For InAg (P4/mmm), the biaxial strain in the (110) plane is sought at which a Fermi velocity of 12.767 ×10⁵ m/s is obtained, with a tolerance of 0.020 ×10⁵ m/s. All runs were carried out with r2SCAN in VASP 6.6.1. Runs are possible at 0, +1, +2 and +3 % only, and no other settings were considered.

Starting at 0 %, the calculation yields 12.882 ×10⁵ m/s. Since the value at the extreme setting used first was too high, the search was continued on the only remaining side, with +2 %. A value of 12.608 ×10⁵ m/s was obtained. The last two runs define a straight line that meets the target near +0.8 %. The closest setting that can be used is +1 %, which gives 12.776 ×10⁵ m/s. The result therefore agrees with the target of 12.767 ×10⁵ m/s within the tolerance, so no further runs were made. In total, three runs were required.

A complete list of the runs, arranged in the sequence in which they were carried out, is given in the table below.

| strain (%) | mean Fermi velocity (×10⁵ m/s) |
|---|---|
| 0 | 12.882 |
| 2 | 12.608 |
| 1 | 12.776 |